Calculations with PBEsol in VASP were run for NiPtSi2 (Pmn2_1) to find the strain along [010] under uniaxial stress giving a uniaxial stress of 2.7 GPa, within 0.6 GPa. Runs were limited to -3, -1.5, +1.5 and +3 %, and the answer was sought among these settings only.

We started at -1.5 %, which gave -3.3 GPa. The next setting followed from physics: more stretching needs more tensile stress. As the value was too low, we ran +3 %, which gave 4.6 GPa. From the last two runs, a linear estimate placed the target near +1.9 %. We used the closest available setting, +1.5 %, and obtained 2.9 GPa. This met the requirement, and no further runs were made.